At which strain along [0001] under uniaxial stress does the mean nearest-neighbour distance of GaInP2 (P3m1) reach 2.4533 Å, within 0.0010 Å? Calculations with PW91 in GPAW 26.7.0 answer this. Runs can only be done at 0, +1.2, +2.4 and +3.6 %. Nothing in between is available.

Starting at 0 %, the calculation returns 2.4448 Å.
We know that stretching a crystal usually moves its atoms apart. With the value so far too low, the next setting to try is +2.4 %. It gives 2.4638 Å.
The linear estimate from the last two runs puts the target near +1.1 %. We run at +1.2 %, the closest setting, and obtain 2.4539 Å.
That is close enough to the target of 2.4533 Å, so the search stops here after three runs.